Among 14 crystals of three elements, we look for a transverse speed of sound of 1.85 km/s, within 0.10 km/s, and run r2SCAN in GPAW 26.7.0 on one candidate at a time. Each candidate comes with a known mean atomic mass, listed below.

| candidate | structure | mean atomic mass (u) |
|---|---|---|
| ZrCoP | half-Heusler | 60 |
| BeSiAs2 | I-42d | 47 |
| CaMgSe2 | P4/mmm | 56 |
| AlGaAu | half-Heusler | 98 |
| NaAlGe | half-Heusler | 41 |
| In2SbP | P-4m2 | 96 |
| HgCdTe2 | P6_3mc | 142 |
| Ga4SbAs3 | P-43m | 78 |
| NaAuTe | P6_3/mmc | 116 |
| Y3TlC | Pm-3m | 97 |
| Ga2SbP | P-4m2 | 73 |
| KSnP | P6_3mc | 63 |
| ScInN2 | P4/mmm | 47 |
| Li6CdCl8 | Fm-3m | 29 |

Among crystals of three elements, a higher mean atomic mass mostly goes with a lower transverse speed of sound, according to earlier results. The search uses this to pick the next candidate.

1. We begin with BeSiAs2, which gives 3.94 km/s.
2. Too high. The next candidate, NaAuTe, has a higher mean atomic mass (116 u) and yields 1.33 km/s.
3. From a linear estimate, the target lies at a mean atomic mass of about 102 u. Among the candidates left, AlGaAu is closest with 98 u, giving 1.89 km/s.

With this result the search finds its crystal and stops after three runs.